Finding the biaxial strain in the (110) plane that gives AlB3N4 (P-4m2) a chosen volume per atom

The target is a volume per atom of 6.79 Å³ for AlB3N4 (P-4m2), within 0.03 Å³, and the variable to adjust is the biaxial strain in the (110) plane. Each run was a calculation with PET-OMat-S in UPET. It should be said that runs could only be carried out at -3, -1.5, 0, +1.5 and +3 %, and no intermediate settings were considered.

I started at 0 %, which gives 7.00 Å³.
It is known that stretching a crystal usually gives it more volume. As the result up to this point was too high, this pointed towards -3 %, which gave 6.71 Å³.
A straight line through the last two runs reaches the target at about -2.2 %. The nearest available setting is -1.5 %, which gives 6.85 Å³.
None of the available settings met the tolerance. The target, 6.79 Å³, lies between the results for -3 % and -1.5 %, two neighbouring settings, and -1.5 % comes closest with 6.85 Å³. Drawing a straight line between the two results gives an estimate of about -2.1 % for the target.